# Finding the strain along [110] under uniaxial stress that gives ReTeS (F-43m) a chosen density

At what strain along [110] under uniaxial stress does the density of ReTeS (F-43m) reach 8.69 g/cm³, to within 0.01 g/cm³? We answer this with calculations using r2SCAN in the unnamed code. Only the settings -3, -1.5, 0, +1.5 and +3 % are open to calculation, and no values in between can be tried.

Our first calculation is made at 0 %. It gives 8.83 g/cm³. So far the value is too high. Physics gives a clear hint here: stretching a crystal usually lowers its density. Following that hint, we move to +1.5 % and obtain 8.76 g/cm³. A straight line through the last two runs reaches the target at about +3.0 %. The nearest setting available is +3 %, which gives 8.69 g/cm³. This result lies within the tolerance, which completes the search.